Biaxial strain in the (001) plane needed for a given density in Si2N2O (Cmc2_1)

For Si2N2O (Cmc2_1), the aim is to locate the biaxial strain in the (001) plane at which the density equals 2.761 g/cm³ within 0.010 g/cm³. The runs below were done with PBE+D3(BJ) in SIESTA. Calculations for this entry are available only at 0, +1, +2 and +3 %.

The first run, at +2 %, gives 2.732 g/cm³.

The value so far is too low, and since stretching a crystal usually lowers its density, the next setting to try is +1 %, which gives 2.782 g/cm³. The search ends without a setting inside the tolerance. The target of 2.761 g/cm³ lies between the results for +1 % and +2 %, which are neighbours among the available settings, but both miss it. The closest is +1 %, with 2.782 g/cm³. Interpolating linearly between them places the target at roughly +1.4 %.